## Target in-plane stress of LiNbO3 (R-3): scan over biaxial strain in the (0001) plane

We searched for the biaxial strain in the (0001) plane that brought the in-plane stress of LiNbO3 (R-3) to 6.9 GPa, within 0.8 GPa, using PBEsol calculations in the unnamed code. The available settings were -2.4, -1.2, +1.2 and +2.4 %, and no runs were made at other values.

A first run was made at -1.2 %. It gave -4.0 GPa. Because more stretching needs more tensile stress, a value that was too low pointed towards +1.2 %. The run at +1.2 % gave 3.7 GPa.

Drawing a straight line through the last two results gave about +2.2 % for the target. The run at +2.4 %, the nearest possible setting, gave 7.1 GPa. This was close enough to the target, and we stopped the search at that point.

The following table records every run, in the sequence in which it was done.

| strain (%) | in-plane stress (GPa) |
|---|---|
| -1.2 | -4.0 |
| 1.2 | 3.7 |
| 2.4 | 7.1 |